Goal of this search: a minimum direct gap of 0.87 eV for PtS2 (CdI2 type), with a tolerance of 0.01 eV. The setting varied is biaxial strain in the (0001) plane. Calculations use rev-vdW-DF2 in CP2K. Each run must use one of the listed settings. These are -3.6, -2.4, -1.2 and 0 %.

First try: −3.6 %. This gives 0.97 eV.

The first run used the setting at one end of the range. Its result was too high. Only settings on one side remain, so −2.4 % comes next. It gives 0.87 eV.

The result matches 0.87 eV within the tolerance. We stop here.